The task was to find the pressure at which the volume per atom of Mg2Sn (antifluorite) reached 24.1 Å³, within 0.1 Å³. This was determined with LDA calculations in GPAW. Runs were restricted to 0, 0.5, 1 and 1.5 GPa.

At 1.5 GPa, the initial run yielded 23.9 Å³.

Because pressure lowers the volume per atom, and because the value so far was too low, the search continued with 1 GPa. This run gave 24.1 Å³. The tolerance was met, and the search ended here.